The question was which biaxial strain in the (0001) plane gave ScAl6InN8 (R-3m) a volume per atom of 9.54 Å³, within 0.02 Å³. It was answered with calculations using PBE in VASP 6.6.1. The set of settings at which runs could be made was restricted to -1, 0, +1 and +2 %.

Starting at 0 %, the calculated value was 9.39 Å³. The run left the value too low. As stretching a crystal usually gives it more volume, the setting was moved to +1 %, and the result was 9.55 Å³. This was within the tolerance of the target, and the search ended after two runs. Between the runs made, the value of exactly 9.54 Å³ corresponded to about +0.94 %.